Among 10 crystals that contain oxygen, one with a band gap of 2.1 eV, within 0.1 eV, is sought. The band gap is obtained with PBE in CP2K, one candidate per run.

For each candidate, the mean nearest-neighbour distance from earlier calculations is given below.

| candidate | mean nearest-neighbour distance (Å) |
|---|---|
| ZrSi2GeO8 (Imm2) | 1.8208 |
| NbPb2BiO6 (P4/mmm) | 2.2624 |
| HfWO5 (Amm2) | 1.9059 |
| TiSi2SnO8 (I-4m2) | 1.7144 |
| HfSi3O8 (P2/m) | 1.8327 |
| Zn4Te3O (P-43m) | 2.3253 |
| Ga2CdO4 (Cc) | 1.9227 |
| TiSiO4 (P2) | 1.6851 |
| Ba2TaRuO6 (P4/mmm) | 2.1712 |
| TaSO (Pmn2_1) | 2.0888 |

The candidates are crystals that contain oxygen. For such crystals that contain oxygen, earlier results link a larger mean nearest-neighbour distance with a smaller band gap in most cases. The choice relies on this link.

1. Starting with TiSi2SnO8, the result is 2.5 eV.
2. The value exceeds the target, so the search moves to a larger mean nearest-neighbour distance. ZrSi2GeO8, at 1.8208 Å, gives 2.2 eV.

The calculation for ZrSi2GeO8 gives 2.2 eV, which meets the target of 2.1 eV after two runs.